Which of 11 crystals of four elements reaches a density of 4.561 g/cm³, to within 0.200 g/cm³? Candidates are calculated in turn with PBEsol in GPAW 26.7.0.

Known values of mean atomic mass for the candidates are as follows.

| candidate | mean atomic mass (u) |
|---|---|
| Nb4BCS2 (P-3m1) | 57.3 |
| Zr4Co4BiSb3 (P-43m) | 97.9 |
| SnPbSeS (P4/mmm) | 109.2 |
| TiVCd3Cu3 (P4mm) | 78.3 |
| Na2CdGeO4 (Pmm2) | 36.9 |
| FeCu2SnS4 (Fmm2) | 53.7 |
| FeCu2GeS4 (I-42m) | 48.0 |
| ScPb2PS6 (Fm-3m) | 68.3 |
| GaCuTeS (Pmm2) | 73.2 |
| TaFeSn2O6 (P4/mmm) | 57.0 |
| TaReMoP3 (Amm2) | 92.7 |

Among crystals of four elements, a higher mean atomic mass mostly goes with a higher density, according to earlier results. The search uses this trend to pick the next candidate.

TiVCd3Cu3 comes first and gives 8.384 g/cm³.

This is too high, so a crystal with a lower mean atomic mass is next: FeCu2GeS4, with 48.0 u. It gives 4.430 g/cm³.

This is the crystal sought, and the search ends.